### LiAlO2 (R-3m): the biaxial strain in the (0001) plane that gives a chosen volume per atom

The question here is the biaxial strain in the (0001) plane at which the volume per atom of LiAlO2 (R-3m) comes to 8.203 Å³, within 0.030 Å³. It is answered by calculations with PBEsol in VASP. Calculations can be done at -2.4, -1.2, 0, +1.2 and +2.4 % and at no other setting.

At 0 %, the first run gives 8.046 Å³. It is known that stretching a crystal usually gives it more volume. With the current value too low, the search continues at +2.4 %, which yields 8.386 Å³.

The last two runs, joined by a straight line, point to about +1.1 %. At +1.2 %, the nearest setting available, the result is 8.216 Å³. This is within the tolerance, and the search ends.